I am looking for a crystal among 12 crystals that contain gallium whose longitudinal speed of sound is 7.0 km/s, within 0.1 km/s. Each candidate is calculated in turn with PET-OMat-S in UPET. Earlier calculations already give the mean nearest-neighbour distance for every candidate. These values are collected in the following table.

```
candidate,structure,mean nearest-neighbour distance (Å)
Y3Sc2GaN6,P3m1,2.3208
NbGaCo2,P4/mmm,2.5413
GaIn2P3,P3m1,2.4783
AlGa3InSb4As,Cm,2.6370
AlGaAsN,Pm,2.0807
GaAgHg2Se2S2,Fmm2,2.4652
Al2Ga2SbAs3,Cm,2.5065
ScGa2N3,P6_3mc,1.9933
AlGaInAs3,Pm,2.5165
YAl2GaN4,P-42m,1.9864
Sc3GaC,Pm-3m,2.4278
GaAs,wurtzite,2.4886
```

Earlier results for crystals that contain gallium show that those with a larger mean nearest-neighbour distance mostly have a lower longitudinal speed of sound. This guides the choice of the next candidate.

I start with AlGaAsN, which gives 5.4 km/s. Below target. The next choice is YAl2GaN4, with a smaller mean nearest-neighbour distance of 1.9864 Å, giving 7.3 km/s. A straight line through the last two results puts the target at a mean nearest-neighbour distance of about 2.0013 Å. Of those left, ScGa2N3 comes nearest (1.9933 Å). It gives 7.0 km/s. That matches the target of 7.0 km/s, and the search stops after three runs.